# Band gap of PtS2 (CdI2 type) as a function of shear strain between [1-100] and [0001]

At what shear strain between [1-100] and [0001] does the band gap of PtS2 (CdI2 type) come to 0.736 eV, to within 0.004 eV? I looked for it with r2SCAN+D3(BJ), run in the unnamed plane-wave code. At the moment the only settings I can compute are 0, +1.12, +2.25 and +3.38 %.

The first run, at 0 %, gives 0.761 eV.

Since the first run already used a setting at the end of the range, there was nowhere to go but back. Its value had been too high. I moved to +1.12 %. That run gives 0.734 eV.

This one is within the tolerance. The search is finished.

By interpolation between the runs, 0.736 eV falls at about +1.04 %.